Goal: a Fermi velocity of 4.594 ×10⁵ m/s, within 0.100 ×10⁵ m/s, among 11 crystals of space group P-6m2 that contain tungsten. Method WC, program FLEUR, one crystal per run. Structures relaxed beforehand with PBEsol. Mean atomic mass is available for every candidate:

```
candidate  mean atomic mass (u)
WMoN2                      77.0
TiWC2                      63.9
W2SiB                     101.6
W2SiGe                    117.1
W2SiC                     101.9
NbAlW                     101.2
HfAlW                     129.8
TiAlW                      86.2
TiWN2                      64.9
TaAlW                     130.6
VWC2                       64.7
```

Previous results for crystals of space group P-6m2 that contain tungsten: higher mean atomic mass, mostly higher Fermi velocity. Used to order the candidates.

Start with TiWN2: 2.398 ×10⁵ m/s.

Below target, so higher mean atomic mass next: W2SiC, mean atomic mass 101.9 u, gives 4.887 ×10⁵ m/s.

Estimate by straight line: mean atomic mass ≈ 97.5 u. Next NbAlW (101.2 u): 4.586 ×10⁵ m/s.

That meets the target of 4.594 ×10⁵ m/s, so this crystal is the one looked for. Stopped after three runs.